We sought the pressure at which the density of GaAlAs2 (R3m) reaches 4.60 g/cm³, within 0.01 g/cm³. The density was calculated with LDA in CP2K. Only 0, 0.5, 1, 1.5 and 2 GPa are available as settings for the runs.

The run at 2 GPa gives 4.71 g/cm³.

It is known that pressure raises the density. The result so far was too high, so the next setting was 1 GPa. This gave 4.66 g/cm³.

The linear estimate is -0.20 GPa. The nearest setting we can use is 0 GPa. It gives 4.60 g/cm³.

This meets the target within the tolerance. The search required three runs.